A value of the pressure is sought for which Al6Co2Pt (P4/mmm) has a change in volume per atom of -1.6 %, within 0.2 %. The change in volume per atom is calculated with SevenNet-l3i5 using SevenNet 0.13.0. The available settings are restricted to 2, 4, 6 and 8 GPa.

Starting at 8 GPa, the calculation yields -5.2 %. The first run was made at an extreme of the available settings, and the value obtained was too low. Only the settings on one side therefore remain, and 4 GPa is taken next. It gives -2.8 %. The last two runs, joined by a straight line, put the target at roughly 2.0 GPa. The run is made at 2 GPa, the nearest available setting, and gives -1.5 %. Agreement with the target within the tolerance is reached, and the search is closed, three runs having been made.